### Screening films that contain germanium by ionisation energy

To find which of 11 films that contain germanium comes within 0.100 eV of an ionisation energy of 5.636 eV, I ran PBEsol in VASP for one candidate at a time. The geometries come from a prior relaxation with LDA.

Below is the band gap of each candidate, taken from earlier calculations.

| candidate | crystal structure | film | band gap (eV) |
|---|---|---|---|
| GeTe(100) | – | 12 Å, Ge at the surface | 0.4 |
| Cs2GeCl6(111) | – | 11 Å, Cs at the surface | 2.3 |
| Ge3S2O4(101) | – | 7 Å, S at the surface | 1.1 |
| Ge3Se2O4(101) | – | 7 Å, Se at the surface | 0.7 |
| Zn2Ge2As3P(110) | – | 8 Å, P at the surface | 0.4 |
| CsLiGeCl6(111) | – | 11 Å, Li at the surface | 1.9 |
| Si2Ge3Sn(010) | Imm2 | 12.0 Å, H-capped | 0.5 |
| CsAgGeCl6(111) | – | 11 Å, Ag at the surface | 1.5 |
| ZnGeAs2(110) | – | 8 Å, As at the surface | 0.3 |
| SiGeO4(100) | Pmn2_1 | 5.5 Å | 3.0 |
| GeO2(101) | – | 7 Å, O at the surface | 1.2 |

The choice of candidates rests on earlier results for films that contain germanium: those with a larger band gap mostly have a higher ionisation energy.

The first candidate is CsLiGeCl6(111), with an ionisation energy of 7.652 eV. Since the value is too high, the next choice is Si2Ge3Sn(010), whose band gap is smaller at 0.5 eV. The result is 4.115 eV. A straight line through the last two results puts the target at a band gap of about 1.1 eV. Of those left, Ge3S2O4(101) comes nearest (1.1 eV), and it gives 6.214 eV. A linear estimate through the last two results puts the band gap at about 0.9 eV. The nearest remaining crystal, Ge3Se2O4(101) at 0.7 eV, gives 5.241 eV. The search is finished without a match. Going by the results so far and the rule that guided the search, the band gap of the wanted crystal should lie between 0.7 eV and 1.1 eV, and none of the untried candidates lies in that range. The closest result was that of Ge3Se2O4(101), at 5.241 eV. This took four runs in total.